The task is to find the pressure at which AlN (wurtzite) has a density of 3.225 g/cm³, within 0.005 g/cm³. Each trial is a PBE calculation in Quantum ESPRESSO. Only the settings 0, 1.5, 3, 4.5 and 6 GPa can be computed. Intermediate values are not available.

We begin at 3 GPa and obtain 3.238 g/cm³.

It is known that pressure raises the density. With the present result too high, that points us towards 1.5 GPa, and the calculation there gives 3.214 g/cm³. The target of 3.225 g/cm³ lies between the results for 1.5 GPa and 3 GPa, which are neighbouring settings, but neither result is within the tolerance. The closer of the two is 1.5 GPa, with 3.214 g/cm³. A straight line between the two results reaches the target at about 2.2 GPa.